Below, 8 films that contain antimony are examined one at a time until one has an ionisation energy within 0.020 eV of 4.590 eV. Each ionisation energy is calculated with PBE in the unnamed plane-wave code.

For each candidate, the band gap from earlier calculations is as follows.

```
candidate	crystal structure	film	band gap (eV)
Al2Ga2InSb5(11-20)	R3m	4.5 Å	1.2
Y2Ni2BiSb(11-20)	R3m	4.5 Å	0.3
AlGaIn3Sb3N2(010)	Cm	6.0 Å	0.3
LiSbSe2(010)	P2_1/m	14.4 Å	0.4
In2SbAs(100)	P-4m2	6.8 Å	0.3
In6Sb3AsP2(10-10)	P31m	6.7 Å	0.8
Al4BiSbAs2(11-20)	R3m	4.3 Å	1.6
GaSb(110)	zinc blende	11.0 Å	0.4
```

The choice is guided by what earlier results show for films that contain antimony: where the band gap is larger, the ionisation energy is mostly higher as well.

First we calculate LiSbSe2(010), which gives 4.914 eV. Since the result exceeds the target, the next choice is AlGaIn3Sb3N2(010), whose band gap of 0.3 eV is smaller. It yields 4.601 eV. This crystal meets the target of 4.590 eV, and the search stops after two runs.